For Si3Ge7 (Imm2), we vary the share of Si replaced by Sn until the lattice parameter c matches 5.95 Å within 0.02 Å. All runs use PBEsol in GPAW 26.7.0. The available settings are limited to 0, 33.3, 66.7 and 100 %.

We start at 0 % and obtain 5.60 Å. Since the first run starts from the edge of the range and gives too low a value, the search can only move one way. The run with 33.3 % follows and gives 5.72 Å. A straight line through the last two runs reaches the target at about 97 %. The nearest available setting is 100 %, which gives 5.94 Å. The search therefore ends after three runs, since the result falls within the tolerance.

We summarize all of these runs in the table below, listed in the order in which they ran.

| share replaced (%) | c (Å) |
|---|---|
| 0 | 5.60 |
| 33.3 | 5.72 |
| 100 | 5.94 |